## The biaxial strain in the (100) plane at which In2AsP (P-4m2) attains a prescribed mean nearest-neighbour distance

Calculations with GFN1-xTB in tblite 0.8.0 are used to find the biaxial strain in the (100) plane at which the mean nearest-neighbour distance of In2AsP (P-4m2) matches 2.576 Å, with a tolerance of 0.002 Å. Runs were possible at -2, -1, 0, +1 and +2 % only, and the discussion below is confined to these settings.

As a starting point, the calculation at 0 % gives 2.595 Å.

At -1 %, the calculation gives 2.584 Å. This setting was selected because the preceding value was too high and because stretching a crystal usually moves its atoms apart.

Linear estimation from the two latest runs suggests a setting of about -1.7 %. The nearest available choice, -2 %, is calculated next and yields 2.575 Å.

The result agrees with the target of 2.576 Å to within the tolerance, so no further runs are required.

The runs described above are collected in the table below, in the order in which they were carried out.

```
strain (%)	mean nearest-neighbour distance (Å)
0	2.595
-1	2.584
-2	2.575
```